Setting the lattice parameter c of Mg2PN3 (Cmc2_1) through the choice of share of Mg replaced by Sb

Using the unnamed code with HSE06, we change the share of Mg replaced by Sb for Mg2PN3 (Cmc2_1) until its lattice parameter c lies within 0.010 Å of 4.776 Å. The available settings are 0, 6.25, 12.5 and 25 %, and no others.

We start at 12.5 % and obtain 4.835 Å. Too high. With a single point the direction is unknown, so we try 25 %, which gives 4.965 Å. The linear estimate from the last two runs is about 6.8 %, so the next run is at 6.25 %, the closest available setting: 4.775 Å. That meets the target 4.776 Å within the tolerance. Search complete after three runs.